# The biaxial strain in the (001) plane that gives AlGa2SbAs2 (Cm) a chosen mean nearest-neighbour distance

The task is to find a biaxial strain in the (001) plane for AlGa2SbAs2 (Cm). At that biaxial strain in the (001) plane, the mean nearest-neighbour distance should be 2.4902 Å, within 0.0020 Å. Calculations with PET-MAD-S 1.6 in UPET answer this. The settings at which a calculation may be performed are restricted to -2, -1, 0, +1 and +2 %.

The first run is at -2 %. It gives 2.4683 Å. So far the result was too low. It is known that stretching a crystal usually moves its atoms apart. That pointed to -1 % as the next setting. The run gave 2.4797 Å. A straight line through the last two runs reaches the target at about -0.1 %. The nearest available setting is 0 %. It gives 2.4893 Å. The target is 2.4902 Å, and this is within the tolerance. We stop here.

All runs are collected in the table below. The order is the order of calculation.

| strain (%) | mean nearest-neighbour distance (Å) |
|---|---|
| -2 | 2.4683 |
| -1 | 2.4797 |
| 0 | 2.4893 |